The volume per atom of VWO5 (I4mm) depends on the pressure, and PBE runs in SIESTA are used to find where it reaches 16.0 Å³, within 0.1 Å³. Runs are available only at the following settings: 0, 2.5, 5 and 7.5 GPa.

The search starts at 0 GPa, where the result is 16.9 Å³.

It is known that pressure lowers the volume per atom. As the value so far is too high, 5 GPa is the appropriate next setting. It yields 16.3 Å³.

The last two runs define a straight line that meets the target at about 7.5 GPa. The nearest possible setting, 7.5 GPa, yields 16.0 Å³.

This is within the tolerance of the target, and the search ends after three runs.